## Picking from crystals that contain gallium by minimum direct gap

I look for a minimum direct gap of 0.54 eV, within 0.10 eV, among 10 crystals that contain gallium. The calculations are done with PBE in ABINIT, one crystal at a time. Earlier calculations give me the formation energy for each candidate, as follows.

```
candidate    structure  formation energy (eV/atom)
ScGa2InO6           R3                      -2.093
K4LiGaF8          C2/m                      -2.769
ZnGa2O4         spinel                      -1.743
Ba2TaGaO6       P4/mmm                      -2.663
AlGa2N3             Cm                      -0.778
Al3GaP4          P-43m                      -0.583
GaCuS2             R3m                      -0.413
Al3GaP2N2           Pm                      -0.688
Al3Ga2In3N8       P3m1                      -0.500
AlGaO3              Cm                      -2.370
```

Earlier results for crystals that contain gallium show that those with a higher formation energy mostly have a smaller minimum direct gap. I use this to guide my choice.

The first candidate is AlGaO3. It gives 3.14 eV. Too high, then. I move to Al3Ga2In3N8, whose formation energy is higher at -0.500 eV/atom, and get 0.60 eV. That is within the tolerance, so this is the crystal I was looking for.